The task was to find the pressure at which the mean nearest-neighbour distance of BaSrHf2O6 (P4/mmm) reached 2.2203 Å, within 0.0020 Å. This was determined with PBE calculations in VASP. Only the settings 0, 3, 6 and 9 GPa were available for runs.

A first calculation at 0 GPa returned 2.2467 Å. The last result was too high. The next setting, 3 GPa, was chosen on the side indicated by the fact that pressure usually brings the atoms closer together. It gave 2.2334 Å. By linear estimate from the two latest runs, the target lay near 6.0 GPa. The next run used 6 GPa and gave 2.2211 Å. This was within the tolerance, and the search ended after three runs.